The search covers 14 crystals that contain molybdenum. Target: a formation energy of −1.018 eV/atom, within 0.040 eV/atom. Each candidate is calculated in turn, with r2SCAN in the unnamed code. The table below gives the known mean atomic mass of each candidate.

```
candidate   structure  mean atomic mass (u)
Ta2WMoC4         Amm2                 86.22
TiTa8NbMo2        P-1                148.36
Ta3WMoC5         Imm2                 88.27
ZrHfMo2Si4       Pmm2                 71.74
TiMo        CsCl type                 71.91
VMoC             P3m1                 52.97
PtIrWMo          Pmm2                166.77
Nb3Mo           Fm-3m                 93.67
Ti3Mo3Si4        Amm2                 54.38
InMoO4           Cmmm                 45.79
Pt2WMo           Pmm2                167.49
ZrTi2Mo3N6       P3m1                 46.57
Pd2Mo          I4/mmm                102.93
HfTi2MoSi4         Pm                 60.31
```

Earlier results cover crystals that contain molybdenum. In these, the formation energy is mostly higher where the mean atomic mass is higher. The search uses this as a guide.

1. The first candidate is Ti3Mo3Si4. Its formation energy comes out at −0.630 eV/atom.
2. The result is too high. Next is ZrTi2Mo3N6, with a lower mean atomic mass (46.57 u). It gives −1.044 eV/atom.

This is the crystal sought. The search ends.